## Screening films that contain aluminium by surface energy

This page tracks a search among 12 films that contain aluminium. The goal is a surface energy of 0.78 J/m², give or take 0.04 J/m². Candidates are calculated one by one with PET-MAD-S 1.6+D3(BJ) in UPET 0.3.1.

The table below shows the mean nearest-neighbour distance for each candidate. These values come from earlier calculations.

```
candidate,crystal structure,film,mean nearest-neighbour distance (Å)
AlGa2As3(010),Cmc2_1,6.9 Å,2.39
AlGa3As3P(11-20),R3m,9.9 Å,2.39
AlGaIn2P4(11-20),P3m1,4.0 Å,2.37
Sc3AlInN5(010),Cm,4.5 Å,2.11
AlGaO3(100),C2/m,10.4 Å,1.83
Al2In2AsN3(010),Cm,5.3 Å,1.98
YAlO3(11-20),R-3c,10.6 Å,1.93
AlIn2BN4(100),I-4,4.6 Å,1.75
Li5AlO4(010),Pmmn,6.4 Å,1.80
AlSb(110),zinc blende,11.0 Å,2.65
Al2GaIn2Sb5(100),Imm2,6.8 Å,2.68
Al2In2BAs5(010),Cm,6.0 Å,2.33
```

For films that contain aluminium, earlier results link mean nearest-neighbour distance and surface energy. As the mean nearest-neighbour distance rises, the surface energy usually falls. The choice follows that link. Candidate 1 is YAlO3(11-20). It gives 1.81 J/m². Since the value is too high, we look for a larger mean nearest-neighbour distance. Al2GaIn2Sb5(100) has 2.68 Å. It gives 0.68 J/m². A straight line through the last two points hits the target near a mean nearest-neighbour distance of 2.61 Å. The best remaining match is AlSb(110), at 2.65 Å. Its result is 0.78 J/m². This crystal meets the target of 0.78 J/m² within the tolerance. We stop here, after three runs.